It was to be determined at which biaxial strain in the (111) plane the mean nearest-neighbour distance of Cs2AgBiBr6 (Fm-3m) comes to 3.0132 Å within 0.0010 Å. Calculations were performed with VASP at the PBEsol level. Calculations can be performed only at the following settings: 0, +1, +2 and +3 %.

The search was started at 0 %. The result was 3.0021 Å.

So far the result is too low. It is known that stretching a crystal usually moves its atoms apart. Accordingly, +1 % is chosen as the next setting, and 3.0053 Å is obtained.

A linear estimate from the two most recent runs gives about +3.5 %. Since +3 % is the nearest available setting, it was used. The result was 3.0159 Å.

With the target lying between the results for +1 % and +3 %, the next calculation was performed at +2 %, which gave 3.0099 Å.

Between +2 % and +3 %, which are neighbours among the available settings, the target of 3.0132 Å is passed, but neither of their results falls within the tolerance. The result closest to the target is that of +3 %, with 3.0159 Å. By a straight line between the two results, the target would be reached at about +2.5 %.